# Picking a crystal by its Young's modulus from among crystals of space group P4/mmm that contain nitrogen

Which of 12 crystals of space group P4/mmm that contain nitrogen has a Young's modulus of 102.3 GPa, within 20.0 GPa? I calculated the Young's modulus with PBEsol in VASP 6.6.1, one candidate at a time. Earlier calculations already give the formation energy of each candidate, and I have collected them in the table below.

```json
[
  {"candidate": "Cu2AgN", "formation energy (eV/atom)": 0.35},
  {"candidate": "Ti2CN", "formation energy (eV/atom)": -1.46},
  {"candidate": "TiMoCN", "formation energy (eV/atom)": -0.78},
  {"candidate": "CaMg2PN", "formation energy (eV/atom)": -0.89},
  {"candidate": "HfVCN", "formation energy (eV/atom)": -1.01},
  {"candidate": "CaMg2AsN", "formation energy (eV/atom)": -0.91},
  {"candidate": "Ti2SnBrN3", "formation energy (eV/atom)": -0.77},
  {"candidate": "BaNa2IN", "formation energy (eV/atom)": -0.62},
  {"candidate": "YMgNO", "formation energy (eV/atom)": -2.20},
  {"candidate": "Li5GaTeN2", "formation energy (eV/atom)": -0.51},
  {"candidate": "Sc2AlGaN4", "formation energy (eV/atom)": -1.30},
  {"candidate": "Nb2CN", "formation energy (eV/atom)": -0.94}
]
```

For crystals of space group P4/mmm that contain nitrogen, earlier results show a clear tendency: a higher formation energy mostly comes with a lower Young's modulus. I let this guide the choice.

The first candidate is Nb2CN, and its Young's modulus comes out as 479.2 GPa. The result is above the target, so I picked Cu2AgN, whose formation energy is higher at 0.35 eV/atom. It gives 95.0 GPa. With this, the search is over: this crystal is the one I was after.